## Setting the minimum direct gap of InAs (zinc blende) through the choice of thickness of a film with (110) faces

Question: at which thickness of a film with (110) faces does the minimum direct gap of InAs (zinc blende) reach 0.54 eV, within 0.02 eV? We answer it with calculations using WC in PySCF. The geometries come from an earlier relaxation with PBE, not from the method used for the values. The available settings are 6.6, 8.7, 10.9 and 13.1 Å. There are no runs at any other setting.

The first run is at 13.1 Å and gives 0.45 eV. We started at one end of the settings and landed too low. So the search continues on the only side left, with 8.7 Å, giving 0.76 eV. The target lies between the results at 8.7 Å and 13.1 Å, so next is 10.9 Å, between the two. It gives 0.54 eV. That meets the target of 0.54 eV within the tolerance, which ends the search.